We want the biaxial strain in the (0001) plane at which In2AsN (P3m1) has a volume per atom of 22.03 Å³, give or take 0.03 Å³. The runs below use MACE-MPA-0 in MACE. You can't pick an arbitrary value here. Runs are possible only at -1, -0.5, 0, +0.5 and +1 %.

At 0 % the result is 21.89 Å³. The value so far is too low. Since stretching a crystal usually gives it more volume, the next setting to try is +1 %, and that gives 22.15 Å³. From the last two results, a straight line hits the target at roughly +0.54 %. The nearest setting, +0.5 %, gives 22.02 Å³. That is within the tolerance, so the search stops here.